Among 15 crystals that contain lead, one is sought whose minimum direct gap lies within 0.09 eV of 2.84 eV. Each candidate is calculated in turn with RPBE in GPAW. No relaxation was performed at this stage. The structures had already been relaxed with PBEsol. Already available for all candidates is the mean atomic mass, tabulated below.

```
candidate,mean atomic mass (u)
SnPbO3 (cubic perovskite),75
GePbSeS (Pmn2_1),98
TiSnPb2O6 (Pmm2),68
PbTiO3 (cubic perovskite),61
CaZr2PbO6 (Amm2),53
CsPbBr3 (Amm2),116
HfTiPb2O6 (Pmm2),74
ZnPb3Se2S2 (P3m1),114
Sr2TiPbO6 (Fm-3m),53
HfPbO3 (cubic perovskite),87
Zr2SnPbO6 (P4/mmm),60
Nb2PbO6 (R3),54
SnPbO3 (P4mm),75
PbS (rock salt),120
ZrHfPb2O6 (Fm-3m),78
```

Earlier results for crystals that contain lead show that those with a higher mean atomic mass mostly have a smaller minimum direct gap. This guides the choice of candidates.

1. HfTiPb2O6 is calculated first, giving a minimum direct gap of 2.40 eV.
2. Since the value lies below the target, PbTiO3 is chosen for its lower mean atomic mass of 61 u. Its result is 1.63 eV.
3. PbTiO3 does not follow the working rule: its result lies further from the target. The mean atomic mass cannot be the whole story, so the search proceeds. Since the value lies below the target, CaZr2PbO6 is chosen for its lower mean atomic mass of 53 u. Its result is 3.38 eV.
4. On a linear estimate the target corresponds to a mean atomic mass of about 55 u. Among those left, Nb2PbO6 lies closest with 54 u. Its result is 2.79 eV.

This crystal meets the target of 2.84 eV, which concludes the search after four runs.